### CdS (zinc blende) and the strain along [001] under uniaxial stress needed for a target uniaxial stress

To find where the uniaxial stress of CdS (zinc blende) comes to 0.290 GPa, within 0.030 GPa, we vary the strain along [001] under uniaxial stress and calculate each setting with r2SCAN in VASP. We can compute the crystal only at -1, -0.5, +0.5 and +1 %.

Starting at −1 %, we get −0.252 GPa. So far the result is too low, and physics points the way: more stretching needs more tensile stress. The search therefore tries −0.5 % and obtains −0.127 GPa. A linear estimate from the last two results points to about +1.17 %. We run the closest setting, +1 %, and get 0.274 GPa. This one is within the tolerance, and the search finishes.